Finding the share of Si replaced by Sn that gives HfTiSi2Ge2 (F222) a chosen distance to the site's neighbours

At what share of Si replaced by Sn does the distance to the site's neighbours of HfTiSi2Ge2 (F222) reach 2.8795 Å, within 0.0030 Å? Calculations with PET-MAD-S 1.6 in UPET 0.3.1 answer this. Only 0, 8.33, 12.5 and 25 % are open to calculation.

A first calculation at 0 % gives 2.7823 Å.

The result is too low, and the first run sat at the edge of the range. So only one direction is left. Running 8.33 % gives 2.8801 Å.

The target is 2.8795 Å, and this result lies within the tolerance. We stop here.